Calculations with PBEsol in GPAW are used to find at which thickness of a film with (001) faces the density of states near the Fermi level of ZrNbP (Pnma) comes to 0.574 states/eV per atom, within 0.020 states/eV per atom. Runs could be performed at 4.1, 8.2, 12.4 and 16.5 Å and at no other settings.

The first run, at 12.4 Å, gives 0.541 states/eV per atom. Since the value is too low and a single run gives no direction, a second one follows at 4.1 Å, yielding 0.810 states/eV per atom. Since the results at 4.1 Å and 12.4 Å bracket the target, 8.2 Å, which lies between them, comes next and gives 0.582 states/eV per atom. The result falls within the tolerance, which concluded the search.

Below, each of the runs described in this section is listed in the order in which it was made.

| thickness (Å) | DOS within 0.2 eV of the Fermi level (states/eV per atom) |
|---|---|
| 12.4 | 0.541 |
| 4.1 | 0.810 |
| 8.2 | 0.582 |